**Search for the pressure at which InB3AsN3 (Pmm2) reaches a given density**

Task: find the pressure at which the density of InB3AsN3 (Pmm2) reaches 3.26 g/cm³, within 0.04 g/cm³. Each run calculates the density with PBE+D3(BJ) in VASP. Only the settings 0, 0.5, 1 and 2 GPa are available for runs.

A first run at 0 GPa yields 2.96 g/cm³. The value is too low, and pressure raises the density. The next setting is therefore 0.5 GPa, with a result of 3.06 g/cm³. The direction was right but the step too short. Going further, to 1 GPa, gives 3.15 g/cm³. Drawing a straight line through the last two runs puts the target at about 1.61 GPa. The run at 2 GPa, nearest to it, gives 3.34 g/cm³. The results for 1 GPa and 2 GPa bracket 3.26 g/cm³, and no setting lies between them. Both miss the tolerance. 2 GPa is the closer, at 3.34 g/cm³. A straight line through the two results crosses the target at about 1.58 GPa.

For reference, the runs described above are listed below in the order they were carried out.

```
pressure (GPa),density (g/cm³)
0,2.96
0.5,3.06
1,3.15
2,3.34
```